Which of 12 crystals of four elements has a formation energy of -0.5031 eV/atom, within 0.1000 eV/atom? The formation energy is calculated with LDA in VASP, one candidate at a time. For each candidate, the volume per atom is already available from previous calculations.

\begin{tabular}{lrr}
\hline
candidate & structure & volume per atom (Å³) \\
\hline
Li3Ni2SbO6 & C2/m & 8.9 \\
AlGa3In2Sb6 & P3m1 & 29.9 \\
TaNbVN3 & P3m1 & 9.8 \\
NbSnPb2O6 & P4/mmm & 13.2 \\
GaIn7As2P6 & Pm & 24.8 \\
NaHf2BiO6 & Fm-3m & 13.2 \\
TiTaNbC3 & P3m1 & 10.5 \\
ZnCdHgSe3 & Imm2 & 25.6 \\
Ba3ZrHf2O9 & P4/mmm & 14.1 \\
LiGaAgPt & F-43m & 14.4 \\
BaCdPF & P4/nmm & 20.8 \\
LaYAl2O6 & Imm2 & 10.2 \\
\hline
\end{tabular}

Among crystals of four elements, a larger volume per atom has mostly gone with a higher formation energy in earlier results. The choice of candidates follows this. Starting with Li3Ni2SbO6, the result is -1.7467 eV/atom. The result falls short of the target. The next candidate should have a larger volume per atom, and LiGaAgPt, at 14.4 Å³, is chosen. It yields -0.4547 eV/atom. This crystal is the one sought, and the search ends.